Which of 11 films that contain scandium has an electron affinity of 3.785 eV, within 0.090 eV? We calculated the electron affinity one candidate at a time with SCAN in VASP. The geometries used here come from earlier relaxations with PBE. The band gap of every candidate is available from earlier calculations and is collected here.

```
candidate	crystal structure	film	band gap (eV)
ScGaN2(11-20)	P3m1	8.5 Å	2.054
Sc3InN4(010)	P2_1/m	4.9 Å	0.621
LaLu2ScO6(11-20)	–	8 Å, Sc at the surface	3.163
YScInN3(010)	–	7 Å, Y at the surface	1.566
ScAlN2(11-20)	P3m1	10.0 Å	2.558
Sc2GeTe4(100)	I-4m2	8.9 Å	0.657
Li2ScBiS4(010)	C2/m	9.5 Å	1.361
Sc3AlN4(11-20)	R-3m	6.3 Å	1.523
YSc3Ga2In3N9(010)	–	7 Å, Ga at the surface	0.619
YSc3Al2In3N9(010)	–	7 Å, Al at the surface	1.048
La2YSc3In3N9(010)	–	7 Å, La at the surface	1.557
```

In earlier results for films that contain scandium, the electron affinity was mostly smaller where the band gap was larger. The search uses this as a guide. The search began with Sc2GeTe4(100), with a result of 4.198 eV. The result exceeds the target, so the next choice was YSc3Al2In3N9(010), with its larger band gap of 1.048 eV. It gives 3.817 eV. With this the target of 3.785 eV is met within the tolerance, and this crystal is the answer.